The search is for a crystal among 12 crystals of space group P4/mmm whose shear modulus is 194.5 GPa within 7.0 GPa. Calculations with LDA in SIESTA 5.4.2 are done for one candidate at a time. From earlier calculations, mean nearest-neighbour distance is available for every candidate and is given in the table below.

| candidate | mean nearest-neighbour distance (Å) |
|---|---|
| ScAlN2 | 2.13 |
| ZrHfN2 | 2.25 |
| TaNbC2 | 2.21 |
| HfTaGe2 | 2.62 |
| ScGaN2 | 2.17 |
| NiRu | 2.54 |
| Zr2PC | 2.47 |
| AlPbS2F | 2.31 |
| HfTiC2 | 2.22 |
| CsZn4AsP2 | 2.56 |
| BaSrH4 | 2.55 |
| ScBN2 | 2.07 |

Among crystals of space group P4/mmm, shear modulus mostly falls as mean nearest-neighbour distance rises according to earlier results. This trend was used to pick the next candidate.

Starting with TaNbC2, a value of 254.0 GPa is found.

To bring the result down, Zr2PC was tried, having a larger mean nearest-neighbour distance of 2.47 Å. It gives 126.3 GPa.

Taking the last two results as a straight line, the target corresponds to a mean nearest-neighbour distance of roughly 2.33 Å. AlPbS2F (2.31 Å) is the nearest remaining candidate, and 64.3 GPa is obtained for it.

The result for AlPbS2F moved away from the target, against the rule of thumb, so mean nearest-neighbour distance is evidently not all that matters. The search is continued. To bring the result up, HfTiC2 was tried, having a smaller mean nearest-neighbour distance of 2.22 Å. It gives 195.3 GPa.

The result lies within tolerance, so this is the crystal being searched for.